This search looks for the share of Y replaced by Sc at which the density of YSb (rock salt) hits 5.728 g/cm³ to within 0.020 g/cm³, using PBE as implemented in VASP 6.6.1. Only 0, 33.3, 66.7 and 100 % are available as settings for a run.

A first calculation at 100 % yields 5.418 g/cm³.

Because the first run already used an extreme setting and its value was too low, the search can only move in one direction. We tried 33.3 % next, which gives 5.720 g/cm³. That meets the target of 5.728 g/cm³ within the tolerance, so no further runs are needed.